# The effective electron mass of crystals of four elements compared with a target value

Sought: a crystal among 13 crystals of four elements whose effective electron mass is 0.33 mₑ, within 0.04 mₑ. The effective electron mass is obtained with PBE in VASP, for one candidate at a time.

Listed below, for each candidate, is the band gap as obtained in earlier calculations.

```
candidate,band gap (eV)
Al5Ga2As5P2 (R3m),1.131
BaHfAl2O6 (Imm2),3.896
Ba2MgTeO6 (Fm-3m),1.824
Mg2Zn2Te3Se (R3m),1.222
Al6Ga2As7P (Cm),1.433
Mg2Ga3InO8 (R-3m),2.528
Mg6AlB3S12 (Pm),2.074
Ca2ZnCdO4 (P-42m),1.520
Cs2Pb2I3Cl3 (Pmm2),1.911
TaNbCu2S6 (Pmc2_1),0.324
MgPb2SeS2 (Imm2),0.743
Al2In4As3P3 (Cm),0.403
Ga2Cd3GeO8 (Cm),0.355
```

Among crystals of four elements, a larger band gap has mostly been found together with a larger effective electron mass in earlier results, and the selection was guided accordingly.

First, Mg6AlB3S12 is calculated, giving an effective electron mass of 1.18 mₑ. A crystal with a smaller band gap is required, as the last value is too high. Ga2Cd3GeO8, whose band gap is 0.355 eV, yields 0.13 mₑ. A straight line through the last two results puts the target at a band gap of about 0.682 eV. Of the remaining candidates, MgPb2SeS2 comes closest (0.743 eV), and it gives 0.24 mₑ. A straight line through the last two results puts the target at a band gap of about 1.060 eV. Of the remaining candidates, Al5Ga2As5P2 comes closest with 1.131 eV, and it gives 0.09 mₑ. The result for Al5Ga2As5P2 has moved away from the target, against the rule of thumb, so the band gap is not all that counts. The search is continued. Since the value is too low, a candidate with a larger band gap is chosen. Ca2ZnCdO4 (1.520 eV) gives 0.31 mₑ. The target 0.33 mₑ is thereby met, so this crystal was taken as the one looked for.